# Search over pressure for a prescribed minimum direct gap of SrSiO3 (cubic perovskite)

This section describes a search for the pressure at which the calculated minimum direct gap of SrSiO3 (cubic perovskite) equals 4.6 eV within 0.1 eV. All runs used PBEsol as implemented in Quantum ESPRESSO. Runs are available at 0, 5, 10 and 15 GPa and at no other settings.

At 0 GPa, the calculated value is 3.7 eV. Since the first run was made at an extreme setting and the value obtained was too low, the remaining settings all lie on one side. Of these, 10 GPa is the next, and it gives 4.3 eV.

A straight line through the last two runs reaches the target at about 15.0 GPa. The nearest available setting is 15 GPa, which gives 4.6 eV. This meets the target within the tolerance, and the search is therefore complete.

The runs discussed in this section are tabulated below in order of execution.

<table>
<tr><th>pressure (GPa)</th><th>minimum direct gap (eV)</th></tr>
<tr><td>0</td><td>3.7</td></tr>
<tr><td>10</td><td>4.3</td></tr>
<tr><td>15</td><td>4.6</td></tr>
</table>